I searched 8 crystals of space group Pm-3n for a minimum optical phonon frequency of 96.96 cm⁻¹, with a tolerance of 3.00 cm⁻¹, calculating one candidate at a time with PBEsol in VASP 6.6.1.

Here are the candidates with their known mean atomic mass:

```
candidate  mean atomic mass (u)
TaW3                      183.1
Mo3Si                      79.0
TaMo3                     117.2
Zr3Hg                     118.6
MgO                        20.2
OsRe3                     187.2
TaNb3                     114.9
Hf3Pt                     182.6
```

In earlier results for crystals of space group Pm-3n, the ones with a higher mean atomic mass mostly had a lower minimum optical phonon frequency, which is what I used here. I started with Hf3Pt, which gives 75.88 cm⁻¹. To bring the value up, Zr3Hg is chosen for its lower mean atomic mass (118.6 u). Result: 81.88 cm⁻¹. That is too low. The next candidate has a lower mean atomic mass. It is TaMo3, at 117.2 u, and it gives 97.65 cm⁻¹. So TaMo3, at 97.65 cm⁻¹, meets the target of 96.96 cm⁻¹ after three runs.